## Biaxial strain in the (10-10) plane as a control on the density of BaMg2P2 (P-3m1)

For BaMg2P2 (P-3m1), the goal is a density of 3.422 g/cm³ within 0.008 g/cm³, and the biaxial strain in the (10-10) plane that gives it is sought through MACE-MPA-0+D3(BJ) calculations in MACE 0.3.16. The available settings were limited to -1.2, 0, +1.2 and +2.4 %.

The first run, at +2.4 %, gives 3.315 g/cm³. With the value too low, the choice of the next setting follows from the fact that stretching a crystal usually lowers its density. It is 0 %, with a result of 3.418 g/cm³. With this value inside the tolerance, the search stops after two runs.